Finding a crystal with a wanted Debye temperature among crystals of three elements

Which of the 12 crystals of three elements reaches a Debye temperature of 337 K, within 20 K? We answer this by calculating candidates one at a time with MACE-MPA-0 in MACE.

Below is the mean atomic mass of each candidate, which is available before any of the new calculations.

| candidate | structure | mean atomic mass (u) |
|---|---|---|
| Cd2PI | R-3m | 95.67 |
| MgZnO2 | P4/mmm | 30.42 |
| Ti2N2O | I4/mmm | 27.95 |
| NbMoN2 | Pmma | 54.22 |
| SrCd2As2 | P-3m1 | 92.46 |
| TiCo4Ge | P-6m2 | 59.37 |
| Ba2Cu3O5 | Cmmm | 54.53 |
| NbVC2 | P-6m2 | 41.97 |
| Ga5As3P2 | Imm2 | 63.53 |
| NiCu4Sn | C2 | 71.93 |
| TaW2Mo | P4/mmm | 161.15 |
| CoWGe | P3_112 | 105.13 |

Earlier results for crystals of three elements show that those with a higher mean atomic mass mostly have a lower Debye temperature. We use this to guide the choice of candidates.

1. The search begins with NbVC2, with a Debye temperature of 628 K.
2. Too high. We therefore moved to a higher mean atomic mass and took Cd2PI, with 95.67 u. It yields 166 K.
3. A linear estimate from the two most recent results gives a mean atomic mass of about 75.79 u. The nearest remaining crystal is NiCu4Sn, with 71.93 u, and it gives 298 K.
4. Drawing a straight line through the last two results, we expect the target at a mean atomic mass of roughly 64.92 u. Ga5As3P2, with 63.53 u, is the nearest remaining candidate and gives 345 K.

This is within the tolerance, so this crystal is the one sought.